Searching over the biaxial strain in its plane for a target minimum direct gap in Ga2In2Se3S (single layer)

At what biaxial strain in its plane does the minimum direct gap of Ga2In2Se3S (single layer) reach 1.920 eV, to within 0.040 eV? We answer this with calculations using r2SCAN in VASP. Calculations are possible at 0, +1.2, +2.4 and +4.8 %, but not at any setting in between.

Starting at 0 %, we obtain 2.172 eV. At the extreme setting the value is too high. With no setting further out to try, the search has to continue on the opposite side, and +2.4 % is the next candidate. Its result is 1.690 eV. A linear estimate from the last two runs puts the target at about +1.3 %. The nearest setting we can use is +1.2 %, giving 1.919 eV. As this falls within the tolerance, we stop the search, having made three runs in total.